The aim is to find the pressure at which Ta2O5 (I4/mmm) has a lattice parameter a of 5.272 Å, to within 0.001 Å. Runs are made with PBE in GPAW 26.7.0. Only the following settings can be run: 0, 1.5, 3, 4.5 and 6 GPa.

We start at 0 GPa and obtain 5.295 Å. Current value: too high. Because pressure usually shortens the lattice parameters, the search moves toward 3 GPa. Result: 5.278 Å. From the last two results, a straight line meets the target at roughly 4.1 GPa. The run at 4.5 GPa, the closest available, gives 5.271 Å. With this, the target 5.272 Å is met within the tolerance. The search is complete.